We require a crystal, from 14 crystals that contain ruthenium, whose maximum zone-centre phonon frequency without LO shift is 346 cm⁻¹ (tolerance 20 cm⁻¹). Each candidate is calculated in turn with SevenNet at the SevenNet-0 level.

The volume per atom of each candidate is known from earlier calculations and is listed below.

| candidate | structure | volume per atom (Å³) |
|---|---|---|
| SrZrRuPbO6 | Pmmm | 13.77 |
| SrCaZrRuO6 | Pmmm | 13.51 |
| SrTiRu6Si4 | P6/mmm | 16.04 |
| TiPdRu2Si2 | P-6m2 | 13.81 |
| TaRuO4 | P2_1/c | 10.52 |
| CaRu2PbO6 | I-42m | 12.26 |
| Ba2ZrRuO6 | P4/mmm | 14.48 |
| NiRuSi4 | R-3m | 14.31 |
| TiNbRuMo | F-43m | 15.86 |
| IrRu2MoO8 | Pmmm | 11.17 |
| Al4NiIr2Ru | Cmmm | 13.31 |
| Ru2Pb3O7 | I4/mmm | 13.87 |
| CeRu2Si2 | I4/mmm | 17.16 |
| Nb3Ru2C2N3 | Amm2 | 10.74 |

Earlier results for crystals that contain ruthenium show that those with a larger volume per atom mostly have a lower maximum zone-centre phonon frequency without LO shift. This guides the choice of candidates.

1. First candidate: TiNbRuMo, giving a maximum zone-centre phonon frequency without LO shift of 148 cm⁻¹.
2. The value falls short of the target. We therefore moved to TiPdRu2Si2, whose volume per atom is smaller at 13.81 Å³, and obtained 349 cm⁻¹.

That is within tolerance. TiPdRu2Si2 gives 349 cm⁻¹ against a target of 346 cm⁻¹, found in two runs.